Target electron affinity search across films with (001) faces that contain oxygen

Goal: find which of 13 films with (001) faces that contain oxygen has an electron affinity of 3.66 eV, within 0.20 eV. We calculate the electron affinity one candidate at a time with PW91 in SIESTA 5.4.2. Before these calculations, another method, PBEsol, relaxes the crystal structures.

The table lists the band gap of every candidate, taken from earlier calculations.

| candidate | crystal structure | film | band gap (eV) |
|---|---|---|---|
| LiAlO2(001) | P4_12_12 | 9.4 Å | 3.9 |
| MnO2(001) | Pnma | 7.0 Å | 0.5 |
| TiO2(001) | C2/m | 12.5 Å | 2.5 |
| ScAlSi2O7(001) | – | 9 Å, Sc at the surface | 2.7 |
| HfO2(001) | P2_1/c | 10.3 Å | 3.8 |
| AlGaSi2O7(001) | – | 9 Å, Ga at the surface | 4.2 |
| Al2Si2O7(001) | – | 9 Å, Al at the surface | 4.9 |
| YNbO4(001) | P2/c | 7.9 Å | 3.5 |
| NaClO4(001) | Cmcm | 3.6 Å | 5.7 |
| MgGeO3(001) | C2/c | 7.6 Å | 1.9 |
| AlInSi2O7(001) | – | 9 Å, In at the surface | 2.2 |
| SiGeO4(001) | P2_1 | 21.1 Å | 2.7 |
| HfSO(001) | P2_13 | 5.7 Å | 2.6 |

Earlier results for films with (001) faces that contain oxygen show that those with a larger band gap mostly have a smaller electron affinity. This guides the choice of candidates. We start with Al2Si2O7(001) and get 2.14 eV. Too low. We pick YNbO4(001) with a smaller band gap of 3.5 eV and obtain 3.55 eV. This crystal is the one the search looks for, so it stops here.